Using VASP with PBEsol, we search for the pressure at which the lattice parameter a of SiSn3O8 (P2/m) equals 4.393 Å within 0.010 Å. Calculations are possible at 0, 5, 10 and 20 GPa, but not at any setting in between.

Starting at 0 GPa, we obtain 4.606 Å. Our value is too high. It is known that pressure usually shortens the lattice parameters, so the search continues with 10 GPa. This gives 4.526 Å.

Not far enough yet, so the next run goes further, to 20 GPa. The result is 4.396 Å. This is within the tolerance, so the search stops here.

All of the runs mentioned in this section are set out in the table below, in order of when they were carried out.

| pressure (GPa) | a (Å) |
|---|---|
| 0 | 4.606 |
| 10 | 4.526 |
| 20 | 4.396 |